Adjusting strain along [11-20] under uniaxial stress to set the band gap of AlBN2 (P3m1)

Calculations with RPBE in PySCF 2.15.1 were used to find the strain along [11-20] under uniaxial stress at which the band gap of AlBN2 (P3m1) came to 3.981 eV, to within 0.010 eV. The crystal structures had been relaxed with PBEsol before these calculations. Runs were available for -3, -2, -1 and 0 %, and only for these.

Starting at 0 %, the calculation returned 4.251 eV. The value from the first run was too high. That run had used an extreme setting, so all remaining settings lay on one side of it, and −2 % came next, giving 4.083 eV. The straight line through the last two points crossed the target at about −3.2 %. At −3 %, the nearest setting, the result was 3.987 eV. Since this met the target within the tolerance, the search was complete after three runs.